## Search over biaxial strain in its plane for a target film height of Ge2BiSb3Te8 (single layer)

This search looked for the biaxial strain in its plane that brought the film height of Ge2BiSb3Te8 (single layer) to 10.86 Å, within 0.01 Å, using MACE-MPA-0 calculations in MACE. The settings open to the runs were limited to 0, +0.75, +1.5 and +2.25 %.

The first calculation was done at 0 % and gave 11.14 Å. Starting from an extreme setting gave a value that was too high. With every remaining setting on one side, +1.5 % was tried next, and the result was 10.95 Å.

A straight line through the last two runs reached the target at about +2.21 %. The nearest available setting was +2.25 %, which gave 10.86 Å. Since this lay within the tolerance, the search was complete.